# Matching a wanted minimum optical phonon frequency among crystals of space group R3

Among 12 crystals of space group R3, we look for one whose minimum optical phonon frequency is 130.37 cm⁻¹, give or take 4.00 cm⁻¹, using SevenNet-l3i5 in SevenNet to calculate one candidate after another.

Each candidate's volume per atom has been calculated before. The values are as follows.

| candidate | volume per atom (Å³) |
|---|---|
| Lu2GaInO6 | 12.60 |
| Ti2RuBiO6 | 11.67 |
| Co3PtSi3Ge | 12.15 |
| ScTi2BiO6 | 11.92 |
| CaSc2TiO6 | 12.16 |
| ZrTiCo2O6 | 11.27 |
| Al5GaN6 | 10.80 |
| Mg5ZnSe6 | 26.50 |
| YAl2GaO6 | 10.38 |
| Mg2HfGeO6 | 10.86 |
| ScTiBi2O6 | 13.41 |
| Co3WSi4 | 12.08 |

Within crystals of space group R3, earlier results link a larger volume per atom to a lower minimum optical phonon frequency in most cases. That link steers the choice.

We begin with Al5GaN6. Its minimum optical phonon frequency comes out as 197.68 cm⁻¹. The value is above the target, so the next choice is ScTiBi2O6, with a larger volume per atom of 13.41 Å³, and it gives 56.84 cm⁻¹. If the last two results are joined by a straight line, the target falls at a volume per atom of roughly 12.05 Å³. Of the remaining crystals, Co3WSi4 (12.08 Å³) is nearest, and it yields 131.72 cm⁻¹. That is close enough to the target to end the search, after three runs, with this crystal.